The question is which of 14 crystals of space group I4/m reaches a density of 4.8 g/cm³ within 0.6 g/cm³. Calculations with PBEsol in VASP 6.6.1 address one candidate at a time.

Candidates, with mean atomic mass as already known:

\begin{tabular}{lr}
\hline
candidate & mean atomic mass (u) \\
\hline
Ni4W & 84 \\
TiO2 & 27 \\
Nb5Se4 & 87 \\
Sr2HfRuO6 & 55 \\
NiPt4 & 168 \\
Nb4C5 & 48 \\
Na4PtO4 & 39 \\
CsScTl2F6 & 70 \\
Lu2AlFeO6 & 53 \\
Ba2CaWSe6 & 97 \\
Li4SnO4 & 23 \\
Au4Mo & 177 \\
Ba2VBiO6 & 63 \\
ZrSnPb2O6 & 72 \\
\hline
\end{tabular}

Earlier results for crystals of space group I4/m show that those with a higher mean atomic mass mostly have a higher density. This guides the choice of candidates. Au4Mo is calculated first: 17.7 g/cm³. A candidate with a lower mean atomic mass should bring the value down. The next one is Lu2AlFeO6, whose mean atomic mass is 53 u, and it gives 8.6 g/cm³. Above target. Li4SnO4, whose mean atomic mass is lower at 23 u, gives 3.5 g/cm³. By a linear estimate from the last two results, the target lies at about 31 u in mean atomic mass. Next is TiO2 (27 u): 3.7 g/cm³. Below target. Na4PtO4, whose mean atomic mass is higher at 39 u, gives 4.9 g/cm³. This crystal matches the target of 4.8 g/cm³. The search ends after five runs.